We need the strain along [001] under uniaxial stress that brings the transverse strain of TaNbC2 (C2/m) to −0.245 %, within 0.040 %. Runs are made with PET-OMat-S in UPET 0.3.1. Results can be obtained only for -1.6, -0.8, +0.8 and +1.6 %.

First run, at −0.8 %: 0.225 %. The value so far is too high. Since a crystal that is stretched in one direction usually shrinks across it, the next setting is +0.8 %. It gives −0.225 %. This is within the tolerance. The search ends after two runs.